### Finding the biaxial strain in the (001) plane that gives CdSiP2 (I-42d) the wanted band gap

At which biaxial strain in the (001) plane does the band gap of CdSiP2 (I-42d) come to 1.184 eV, within 0.010 eV? We answer this with calculations using LDA in GPAW. The crystal structures had been relaxed with HSE06 before these calculations. Calculations were possible only at -1.5, -0.75, 0, +0.75 and +1.5 %.

We start at 0 %, which gives 1.244 eV. The value is above the target. With only one run we cannot tell which direction helps, so we try -0.75 % as well, which gives 1.316 eV.

A linear estimate from the last two runs puts the target near +0.62 %, so we run at +0.75 %, the closest setting available, and get 1.177 eV. That is close enough to the target of 1.184 eV, and the search stops after three runs.